# Target volume per atom of MgZn3O4 (Cc): determination of the biaxial strain in the (001) plane

The biaxial strain in the (001) plane is sought at which MgZn3O4 (Cc) has a volume per atom of 11.553 Å³ within 0.010 Å³. Each run is a rigid-ion Morse calculation in LAMMPS. The choice of setting is restricted to -3, -2, -1 and 0 %.

The search begins at 0 %, giving 11.735 Å³. So far the value is too high, and stretching a crystal usually gives it more volume. This points to -1 %, which gives 11.645 Å³. A linear estimate from the last two runs puts the target near -2.0 %. The closest setting available is -2 %, which gives 11.551 Å³. This meets the target within the tolerance, and no further runs are needed.